Finding the strain along [110] under uniaxial stress that gives SrSnBi2 (I4/mmm) its wanted mean nearest-neighbour distance

Calculations with PET-OMAD-S in UPET 0.3.1 tell us at which strain along [110] under uniaxial stress the mean nearest-neighbour distance of SrSnBi2 (I4/mmm) equals 3.403 Å within 0.003 Å. The available runs use -1.6, -0.8, 0, +0.8 and +1.6 %, and nothing lies in between.

A first run at 0 % returns 3.431 Å.

So far the value is too high. We know that stretching a crystal usually moves its atoms apart. This points to -0.8 % as the next setting, and it yields 3.403 Å. The search ends here, since the result matches 3.403 Å within the tolerance.